The question is which of 10 crystals of space group R3m that contain arsenic has a density of 4.7 g/cm³, within 0.1 g/cm³. The density is calculated with PBE in VASP 6.6.1, one candidate at a time.

The mean atomic mass of each candidate, known in advance, is listed here.

```
candidate	mean atomic mass (u)
Ga4SbAsP2	67
AlB4As5	44
GaIn3As3P	84
AlBAs2	47
AlGaIn2AsP3	62
Al3GaAs2P2	45
GaSbAsP	74
AlGaIn2As3N	71
HgGeBiAs	139
HfTi3As3C	70
```

Among crystals of space group R3m that contain arsenic, a higher mean atomic mass has mostly gone together with a higher density in earlier results, and we can use that to pick candidates.

The calculation for AlGaIn2As3N, the first candidate, gives 5.1 g/cm³. We are above the target, so I chose AlGaIn2AsP3, which has a lower mean atomic mass (62 u). The calculation gives 4.2 g/cm³. The linear estimate through the last two runs is a mean atomic mass near 67 u. The best match left is Ga4SbAsP2, with 67 u, giving 4.7 g/cm³. So this crystal is the one, found after three runs.